Finding a crystal with a target minimum direct gap among films that contain sulfur

The question is which of 12 films that contain sulfur has a minimum direct gap of 2.3 eV, within 0.1 eV. The minimum direct gap was calculated for one candidate at a time, with PBE in Quantum ESPRESSO.

Earlier calculations provide the mean nearest-neighbour distance for every candidate, as shown in the following table.

```
candidate      crystal structure    film  mean nearest-neighbour distance (Å)
Ge2TeS(010)                   Cm   6.1 Å                                2.508
Cd2SeS(11-20)               P3m1   4.3 Å                                2.516
Cs2S3(100)                Cmc2_1  11.7 Å                                2.626
HfPbS3(010)                 Pnma   3.8 Å                                2.453
Ba3ZnP2S(110)             P4/mmm   6.6 Å                                2.704
CdS(110)             zinc blende   6.3 Å                                2.510
La2SO2(11-20)              P-3m1   4.1 Å                                2.351
BeS(110)             zinc blende   8.6 Å                                2.063
Pb3SeS2(100)                C2/m  12.9 Å                                2.823
SnS(110)                    Pnma   3.8 Å                                2.592
AgPS3(110)                  C2/m  17.0 Å                                2.148
Rb2S(111)           antifluorite  13.6 Å                                3.390
```

For films that contain sulfur, previous results indicate that the mean nearest-neighbour distance and the minimum direct gap tend to move in opposite directions: where the mean nearest-neighbour distance is larger, the minimum direct gap is mostly smaller. This informs the order of candidates. Starting with BeS(110), the result is 3.2 eV. That is too high, so the next candidate should have a larger mean nearest-neighbour distance: HfPbS3(010), at 2.453 Å. It gave 2.3 eV. This crystal is accordingly the one that was being looked for, and no further candidates need to be examined.